### Finding the right share of S replaced by Se for a chosen maximum zone-centre vibration frequency in LaSO (Cmce)

At which share of S replaced by Se does the maximum zone-centre vibration frequency of LaSO (Cmce) reach 474.4 cm⁻¹, within 1.0 cm⁻¹? Calculations with SevenNet-l3i5 in SevenNet can answer this. Runs were possible at a fixed set of settings only. These were 25, 50, 75 and 100 %.

The first run is at 50 %. It gives 460.8 cm⁻¹. That is too low. One run does not show which way to go, so we try 75 %. It gives 455.4 cm⁻¹. We went the wrong way. At 25 %, on the opposite side, the calculation gives 474.6 cm⁻¹. That is within the tolerance, and the search ends. Between the runs, interpolation places the exact target of 474.4 cm⁻¹ at around 25.4 %.